**Finding the biaxial strain in the (0001) plane that gives Al2Ga5InSe8 (P3m1) a target minimum direct gap**

Which biaxial strain in the (0001) plane brings the minimum direct gap of Al2Ga5InSe8 (P3m1) to 1.56 eV, within 0.06 eV? The answer is sought with PBE+D3(BJ) in GPAW 26.7.0. Calculations are available only at the following settings: -3, -1.5, 0, +1.5 and +3 %.

At +3 %, the result is 0.32 eV. Starting at an extreme setting gave a value below the target. The remaining candidates therefore all lie on one side, and 0 % is tried next. The result is 0.91 eV.

The linear estimate from the last two runs is about -3.3 %. We take -3 %, the nearest setting available, and obtain 1.55 eV. The result is close enough to the target of 1.56 eV, and the search stops here.